This workflow searches 14 crystals that contain lutetium for one whose minimum direct gap equals 2.828 eV to within 0.100 eV, calculating candidates one after another with r2SCAN in the unnamed plane-wave code. For each candidate, the mean nearest-neighbour distance is known from previous calculations. The values are as follows.

| candidate | structure | mean nearest-neighbour distance (Å) |
|---|---|---|
| LuAl2BiO6 | P4/mmm | 2.00 |
| Lu2Zr2O7 | Fd-3m | 2.12 |
| Lu2O3 | P-3m1 | 2.22 |
| LuScSi2O7 | C2 | 1.72 |
| Li2LuInO4 | I-4m2 | 2.18 |
| LuAl2GaO6 | R3 | 1.92 |
| Lu5Y2GaN8 | P4/mmm | 2.31 |
| LuYAl2O6 | Imm2 | 1.95 |
| LuNbO4 | P2/c | 1.96 |
| LuAlGa2O6 | R3 | 1.93 |
| Ba3Lu2O6 | I4/mmm | 2.26 |
| Lu2O3 | P-4m2 | 2.22 |
| LaLuSe3 | Pnma | 2.81 |
| Lu2Ti2O7 | Fd-3m | 2.01 |

Earlier results for crystals that contain lutetium indicate that a larger mean nearest-neighbour distance mostly goes with a smaller minimum direct gap, and the workflow uses this to choose among the candidates.

The first calculation, for LuAlGa2O6, yields 4.410 eV.

Since the result lies above the target, a crystal with a larger mean nearest-neighbour distance is taken next: Lu2O3 (P-3m1), at 2.22 Å, which gives 4.521 eV.

Against the rule of thumb, the result for Lu2O3 (P-3m1) lies further from the target than before, so the mean nearest-neighbour distance does not account for everything. The search proceeds. Since the result lies above the target, a crystal with a larger mean nearest-neighbour distance is taken next: Lu5Y2GaN8, at 2.31 Å, which gives 0.508 eV.

Drawing a straight line through the two most recent results places the target near a mean nearest-neighbour distance of 2.26 Å. The nearest remaining crystal is Ba3Lu2O6, at 2.26 Å, which yields 2.884 eV.

Since the result lies within the tolerance around the target of 2.828 eV, this crystal is the one sought, and the search is complete.